Here the search runs over 11 crystals of four elements, seeking a maximum zone-centre phonon frequency without LO shift of 1045 cm⁻¹ within 20 cm⁻¹. We compute one candidate at a time, with PBEsol in the unnamed code. The following table collects the mean nearest-neighbour distance of the candidates, as found in earlier calculations.

<table>
<tr><th>candidate</th><th>mean nearest-neighbour distance (Å)</th></tr>
<tr><td>SrCaMg4Sb4 (P2/m)</td><td>2.93</td></tr>
<tr><td>ZrTi2TaN4 (P4mm)</td><td>2.10</td></tr>
<tr><td>MgGeSbN (P3m1)</td><td>2.12</td></tr>
<tr><td>MgCdHg3Te5 (Imm2)</td><td>2.81</td></tr>
<tr><td>In7Sb2As4P (R3m)</td><td>2.64</td></tr>
<tr><td>Nb4Ru2CN (P-3m1)</td><td>2.30</td></tr>
<tr><td>Al2In2BiAs3 (Pm)</td><td>2.53</td></tr>
<tr><td>GaCuHg2S4 (I-4)</td><td>2.34</td></tr>
<tr><td>Li4MgHg2Ge (R3m)</td><td>2.75</td></tr>
<tr><td>Ca2ZrGeO6 (Amm2)</td><td>1.96</td></tr>
<tr><td>LuTaSi2O8 (I-4m2)</td><td>1.71</td></tr>
</table>

We choose with a rule drawn from earlier results for crystals of four elements: a larger mean nearest-neighbour distance mostly means a lower maximum zone-centre phonon frequency without LO shift.

For the first candidate, Al2In2BiAs3, the calculation gives 348 cm⁻¹. Since this falls short, we choose a candidate with a smaller mean nearest-neighbour distance, namely LuTaSi2O8 (1.71 Å). Its result is 1048 cm⁻¹. Since the result lies within the tolerance, this is the crystal sought and no further candidates need checking.